Aim: the biaxial strain in the (001) plane that brings the mean nearest-neighbour distance of TlAg3Se2 (C2/m) to 2.773 Å, within 0.001 Å. Method: PBE in VASP. The protocol allows runs at -2.4, -1.6, -0.8 and 0 % and at no other settings.

I begin with a run at 0 % and obtain 2.768 Å. The first run, at the extreme end of the available settings, gave a result that was too low, so only the settings on one side of it remain. I continue with −0.8 %, which gives 2.770 Å. Moving in the same direction, I run next at −2.4 % and obtain 2.777 Å. The linear estimate from the last two runs is about −1.49 %. The closest setting is −1.6 %. It gives 2.775 Å. Result of the search: no setting qualifies. The target of 2.773 Å sits between the values from −1.6 % and −0.8 %, two neighbouring settings, and both miss the tolerance. The best I have is −1.6 %, at 2.775 Å. A straight line through both results crosses 2.773 Å at about −1.28 %.